**Effect of biaxial strain in the (001) plane on the volume per atom of ZrO2 (Pca2_1)**

Calculations with PBEsol in the unnamed plane-wave code were run to find the biaxial strain in the (001) plane that brings the volume per atom of ZrO2 (Pca2_1) to 11.295 Å³, within 0.020 Å³. For this search, the permitted settings are -1, -0.5, 0, +0.5 and +1 % and no others.

With the first setting, 0 %, the value is 11.216 Å³.

Because stretching a crystal usually gives it more volume, a value that is too low calls for a move toward +0.5 %. The run there gives 11.292 Å³.

With 11.292 Å³ at +0.5 %, the target of 11.295 Å³ is met after two runs.